There are 11 crystals that contain aluminium to choose from. The target is a maximum zone-centre phonon frequency without LO shift of 593 cm⁻¹, with a tolerance of 9 cm⁻¹. The candidates are calculated one after another with r2SCAN in the unnamed plane-wave code.

The table below lists the volume per atom of each candidate. These values come from earlier calculations.

| candidate | volume per atom (Å³) |
|---|---|
| NbAlC2 (P-6m2) | 10.74 |
| Ga3AlAs4 (P-43m) | 22.79 |
| Al3AuAs2Se2 (P-4m2) | 23.61 |
| Al4CdAs4Te (R3m) | 24.87 |
| Al2In4Sb5P (P3m1) | 31.60 |
| AlGa3In2N6 (P3m1) | 12.57 |
| AlGa2As2P (P3m1) | 21.97 |
| BeAl2SiAs4 (I-42m) | 20.93 |
| VAl3 (I4/mmm) | 14.44 |
| TiTaAl6 (P4/mmm) | 15.65 |
| Al4GaAsP4 (R3m) | 20.95 |

The choice of candidate follows earlier results. For crystals that contain aluminium, the maximum zone-centre phonon frequency without LO shift mostly falls as the volume per atom rises.

I started with BeAl2SiAs4. The calculation gives 502 cm⁻¹.

The last result is below the target. So I looked for a smaller volume per atom. TiTaAl6 has a volume per atom of 15.65 Å³ and gives 364 cm⁻¹.

The result for TiTaAl6 moved away from the target, against the rule of thumb. So the volume per atom is not all that counts. The search continues. Since the value is too low, the search moves to a smaller volume per atom. The next candidate is NbAlC2, with 10.74 Å³. It gives 598 cm⁻¹.

The target of 593 cm⁻¹ is met within the tolerance. The search over crystals took three runs.